To find which of 8 crystals of space group R3m reaches a c-axis phonon-limited electron mobility at 300 K of 1215 cm²/(V s) within 50 cm²/(V s), calculations with r2SCAN+D3(BJ) in VASP 6.6.1 are made candidate by candidate. The mobility also draws on other calculations: HSE06 bands from VASP, and GGA electron–phonon couplings from Quantum ESPRESSO. Values of the band gap for all candidates are available from earlier calculations and appear below.

| candidate | band gap (eV) |
|---|---|
| AlSe | 1.51 |
| WTeS | 0.75 |
| InTe | 0.74 |
| GaS | 1.89 |
| MoSeS | 0.92 |
| Al2SeS | 1.64 |
| InSe | 0.82 |
| InS | 1.26 |

For crystals of space group R3m, earlier results indicate that the c-axis phonon-limited electron mobility at 300 K is mostly lower where the band gap is larger. The search uses this as a guide. For GaS, the first candidate, the result is 84 cm²/(V s). Since the result is too low, the next candidate has a smaller band gap. This is MoSeS, at 0.92 eV, and it gives 113 cm²/(V s). That is too low, so a crystal with a smaller band gap comes next: InTe, whose band gap is 0.74 eV. It gives 1243 cm²/(V s). The crystal thus meets the target within the tolerance, and the search ended.